Among 14 crystals of four elements, we looked for a crystal with a minimum direct gap of 0.47 eV, within 0.10 eV. Each candidate was calculated separately with HSE06 in the unnamed plane-wave code. The calculations started from crystal structures that had been relaxed with PBEsol.

For all candidates, the mean atomic mass was available in advance, as listed in the following table.

| candidate | mean atomic mass (u) |
|---|---|
| CuAuRe2O8 (I-4) | 63.41 |
| Mg2ZnCdO4 (P4mm) | 36.30 |
| Ba2Ag2AsP (P-6m2) | 99.38 |
| SnPb3Te2Se2 (R3m) | 144.18 |
| Cs4GeSnCl12 (R-3m) | 63.80 |
| K2TiMoO6 (Amm2) | 31.80 |
| Li2AlGaO4 (C2/m) | 21.82 |
| ZrTiGe2O6 (I4mm) | 38.03 |
| BaTi2PbO6 (Fm-3m) | 53.63 |
| Lu4TeSeC2 (R3m) | 116.31 |
| MgTaNbO6 (P-42_1m) | 43.79 |
| Ba2CaTi3O9 (Cmmm) | 40.16 |
| Sr6SeCN2 (P4/mmm) | 64.47 |
| MgZnGeO3 (P3m1) | 35.05 |

Previous results for crystals of four elements pointed to a smaller minimum direct gap in those with a higher mean atomic mass, and this served as the guide for the search.

The first candidate was K2TiMoO6, whose minimum direct gap came out at 2.54 eV. Since the value was too high, the next candidate had a higher mean atomic mass. This was Sr6SeCN2, with a mean atomic mass of 64.47 u, and it gave 0.50 eV. This crystal met the requirement, and no further candidates were checked.